The question here is which share of Y replaced by Mg brings the heat capacity at 300 K of YB2 (P6/mmm) to 17.7 J/(K·mol of atoms), with a tolerance of 0.1 J/(K·mol of atoms). The runs were done with PET-OMAD-S in UPET 0.3.1. Keep in mind that runs can be done only at 0, 33.3, 66.7 and 100 %.

We start at 0 % and obtain 18.2 J/(K·mol of atoms).

Since the first run already used a setting at the edge of the range and gave too high a value, only one direction is left. The run with 33.3 % gives 17.6 J/(K·mol of atoms). The result lies within the tolerance, and the search is done after two runs.